### Finding a crystal with a set elastic constant C12 among crystals of space group I4mm that contain arsenic

I search 12 crystals of space group I4mm that contain arsenic for an elastic constant C12 of 15.4 GPa ± 2.0 GPa, calculating one candidate after another with MACE-MPA-0 in MACE.

Known formation energies from earlier calculations, one per candidate:

| candidate | formation energy (eV/atom) |
|---|---|
| ScGaInAs3 | -0.43 |
| HfGaNi2As | -0.48 |
| CaRu2AsP | -0.80 |
| Ca4SnAs | -0.73 |
| KFe2BiAs | -0.07 |
| EuGaRu2As | -0.56 |
| Ca4BiAsO | -1.66 |
| Ca4BiAs | -0.82 |
| Ca4SbAs | -0.89 |
| SrPd2AsP | -0.79 |
| CeGaNi2As | -0.68 |
| BaNi2AsP | -0.73 |

Within crystals of space group I4mm that contain arsenic, earlier results link a higher formation energy to a higher elastic constant C12 in most cases. I let this steer the search. My first run is for ScGaInAs3. The elastic constant C12 is 60.1 GPa. Above the target, so the next candidate should have a lower formation energy. Ca4SbAs, at -0.89 eV/atom, gives 14.1 GPa. This crystal meets the target, which ends the search after two runs.